Finding a crystal with a set shear modulus among crystals of space group P3m1

There are 12 candidates, all crystals of space group P3m1. The goal is a shear modulus of 69.2 GPa, with a tolerance of 4.0 GPa. Calculations use PET-OMat-S in UPET 0.3.1, one crystal at a time. Known values of the volume per atom, from earlier calculations, are as follows:

| candidate | volume per atom (Å³) |
|---|---|
| Si7Ge5 | 21.71 |
| Ta3NbC2 | 14.04 |
| Al4GaInSb6 | 31.18 |
| ZrHfNbN3 | 11.61 |
| Al3CoAu | 15.50 |
| MgZn2SeS2 | 22.31 |
| Si3GeSn2 | 25.92 |
| NbMoN | 13.26 |
| ZrHfMo4N6 | 10.73 |
| Ga3SbAs2 | 25.88 |
| Al3CoNiAg | 13.35 |
| Al3GaB2N6 | 9.30 |

Among crystals of space group P3m1, a larger volume per atom mostly goes with a lower shear modulus. Earlier results show this. The choice of candidate follows it.

Al4GaInSb6 is calculated first. It gives 25.5 GPa.

Too low. Ga3SbAs2, with a smaller volume per atom of 25.88 Å³, comes next. It yields 32.5 GPa.

That is too low. The next candidate has a smaller volume per atom: Si7Ge5, at 21.71 Å³. It gives 52.1 GPa.

Fitting a straight line to the last two points gives a volume per atom of about 18.07 Å³. Al3CoAu, at 15.50 Å³, is the nearest match left. It yields 67.3 GPa.

This crystal meets the target of 69.2 GPa. The search stops.